Picking a crystal from crystals that contain ruthenium by its density

Which of 12 crystals that contain ruthenium had a density of 6.86 g/cm³, within 0.10 g/cm³? To find out, we calculated the density of one candidate at a time, using PBE in SIESTA. The table below lists the mean atomic mass of each candidate, which was already known before the search.

```
candidate                  mean atomic mass (u)
NbRuW2O8 (Cmmm)                              57
RuMoSi (half-Heusler)                        75
RuSnPb2O6 (I4/m)                             73
Sr2RuSnO6 (P4/mbm)                           49
Sr2HfRuO6 (P4/mcc)                           55
Ti2RuMo (P4/mmm)                             73
RbScRu2O6 (I-42m)                            43
RuSi (CsCl type)                             65
Sr2TaRuO6 (P4/mmm)                           55
Co2Rh2Ru (I4/mmm)                            85
RuPbO3 (cubic perovskite)                    71
Ni2Ru3Si10 (Immm)                            47
```

Our choice was guided by earlier results for crystals that contain ruthenium. In those, a higher mean atomic mass had mostly come with a higher density.

The first candidate was RuSi, and its density came out as 8.38 g/cm³. This was too high, so next we chose a crystal with a lower mean atomic mass: Sr2HfRuO6, whose mean atomic mass is 55 u. It gave 6.93 g/cm³. Since this matched the target of 6.86 g/cm³ closely enough, we had found the crystal we wanted.